The change in volume per atom of ScVSbP (P6_3mc) should come to -13.1 %, within 0.5 %. Calculations in VASP with PW91 show at which pressure this happens. Runs are possible only at 5, 10, 15 and 20 GPa.

The first run, at 15 GPa, gives -10.8 %. That is too high. One run does not show which way to go, so a second run follows at 10 GPa. It gives -7.9 %. The last two runs, joined by a straight line, point to about 19.0 GPa. The next run, at 20 GPa, the nearest available setting, gives -13.4 %. This lies within the tolerance, so the search ends after three runs.